### Finding the biaxial strain in the (0001) plane that gives TiAl (WC type) a chosen mean nearest-neighbour distance

Using PBE in ABINIT, I searched for the biaxial strain in the (0001) plane at which TiAl (WC type) has a mean nearest-neighbour distance of 2.8236 Å, with a tolerance of 0.0030 Å. In practice, runs were possible at the following settings and no others: -3, -2, -1 and 0 %.

The search began with a run at 0 %, giving 2.8575 Å. It is known that stretching a crystal usually moves its atoms apart. As the result up to this point was too high, this pointed towards −2 %, which gave 2.8229 Å. As this falls within the tolerance, no further runs were needed. Interpolation between the runs places exactly 2.8236 Å at about −1.96 %.